This search goes through 11 crystals that contain lithium to find one with a band gap of 0.65 eV, within 0.10 eV. The band gap is calculated with LDA in FLEUR MaX-R8.1, one candidate at a time. These calculations start from structures that had already been relaxed with PBEsol. We already know the mean atomic mass of all candidates. It is listed below.

```
candidate,mean atomic mass (u)
LiH (rock salt),3.97
Li2PdSb (F-43m),60.52
LiAl2Rh (Heusler),40.95
LiAl2Pt (Heusler),64.00
LiInCl4 (R-3m),43.93
NaLi5Bi2 (P3m1),59.46
LiNbS2 (P6_3/mmc),40.99
BaLiP (P-62m),58.41
LiZn2 (P6/mmm),45.90
KLiS (P4/nmm),26.03
KLiTe2 (P6_3/mmc),75.31
```

For crystals that contain lithium, earlier results show a common pattern: when the mean atomic mass is higher, the band gap is mostly smaller. Let's use that to pick candidates.

First on the list is LiInCl4, which gives a band gap of 1.85 eV. The value lies above the target. A crystal with a higher mean atomic mass is therefore next: LiAl2Pt, whose mean atomic mass is 64.00 u. It gives 0.00 eV. Next, we draw a straight line through the last two results. It meets the target near a mean atomic mass of 56.95 u, so we take BaLiP, the closest remaining candidate at 58.41 u, and get 0.68 eV. Here we have found the crystal we wanted, after three runs.